**Finding the pressure that gives AlInTe3 (P6_3/mmc) a wanted density**

Using PBE in VASP, we calculate the density of AlInTe3 (P6_3/mmc) at several values of the pressure until it reaches 5.8 g/cm³, within 0.1 g/cm³. Here the available settings are 0, 2, 4 and 6 GPa, and results exist for no others.

The first run, at 0 GPa, gives 5.4 g/cm³.

The result up to now is too low. It is known that pressure raises the density, so the setting should be changed in that sense, and we therefore try 2 GPa, obtaining 5.6 g/cm³.

The linear estimate from the last two runs is about 4.0 GPa, so the next run is at the nearest available setting, 4 GPa. It gives 5.8 g/cm³.

This is within the tolerance, so the search ends here after three runs.